**Adjusting the strain along [001] under uniaxial stress to obtain the required band gap in AlAs (zinc blende)**

The question addressed here is which strain along [001] under uniaxial stress gives AlAs (zinc blende) a band gap of 1.390 eV, to within 0.008 eV. Runs are carried out with PBE in VASP 6.6.1. Runs may be carried out at 0, +1.5, +3 and +4.5 %, and at no other settings.

At 0 %, the starting point, the result is 1.499 eV. The first run was made at one end of the range of settings, and its value came out too high. Only settings on one side of it therefore remain, so +1.5 % was run next, giving 1.445 eV. On a linear estimate from the two most recent runs, the target lies near +3.0 %. A run at +3 %, the nearest available setting, gives 1.392 eV. With this the target of 1.390 eV is met to within tolerance, and no further runs are needed.